Using r2SCAN in VASP, we calculate the density of 9 crystals that contain selenium one after the other until one reaches 7.67 g/cm³ within 0.09 g/cm³.

Before any calculation, we have the mean atomic mass of every candidate, as follows.

```
candidate   structure  mean atomic mass (u)
LaAgSeO          P3m1                 85.44
MgZn2TeSe2     Cmc2_1                 73.43
Tl3AsSe2S          Cm                125.44
Li4SeS3          P3m1                 25.36
Sn6Te3Se2S       C2/m                107.09
Hg8Te7Se         Pmm2                161.06
CdHgSeS          Ima2                106.01
ZnIn2Se4        I-42m                 87.27
ZnCdSeS            Pm                 72.21
```

Within crystals that contain selenium, a crystal with a higher mean atomic mass mostly also has a higher density, according to earlier results. The choice of the next candidate rests on this.

For LaAgSeO, our first candidate, the calculation yields 6.02 g/cm³. Too low a value calls for a higher mean atomic mass. With 125.44 u, Tl3AsSe2S fits, and its calculation yields 7.09 g/cm³. A linear estimate from the last two results places the target near a mean atomic mass of 147.12 u. We take Hg8Te7Se, the closest of those left at 161.06 u, and obtain 7.68 g/cm³. Here the result agrees with the target of 7.67 g/cm³, which identifies this crystal as the one sought.